I am looking for the biaxial strain in the (001) plane at which the density of WMoSe2S2 (Pm) comes to 7.949 g/cm³ (within 0.030 g/cm³), using SevenNet-l3i5+D3(BJ) in SevenNet 0.13.0. For this question I am limited to the settings -4.5, -3, -1.5 and 0 %, and I cannot place runs between them.

My first calculation was at 0 %. The result is 7.599 g/cm³.

The value so far was too low. Since stretching a crystal usually lowers its density, I moved to −1.5 %, on the side this points to, and obtained 7.769 g/cm³.

From a straight line through the two most recent points, the target should be near −3.1 %. Running at −3 %, the closest available setting, gives 7.942 g/cm³.

This is within the tolerance, so I stopped the search after three runs.